# Finding the biaxial strain in the (001) plane that gives Ti3Sn (Cu3Au type) the wanted strain normal to the plane

For Ti3Sn (Cu3Au type), we want the biaxial strain in the (001) plane at which its strain normal to the plane equals 1.162 % within 0.300 %. Runs with r2SCAN+SOC in the unnamed plane-wave code settle this. Calculations were possible only at -1.6, -0.8, +0.8 and +1.6 %.

Our first run is at −1.6 %, and it comes out at 2.511 %. The value so far is too high. Since a crystal that is stretched in a plane usually gets thinner across it, the next setting should lie on the side that corrects this, so we try +0.8 %, which gives −1.284 %. A linear estimate from the last two runs puts the target near −0.75 %, so we run at −0.8 %, the closest setting available, and get 1.269 %. Since the result now agrees with the target within the tolerance, no further runs are needed.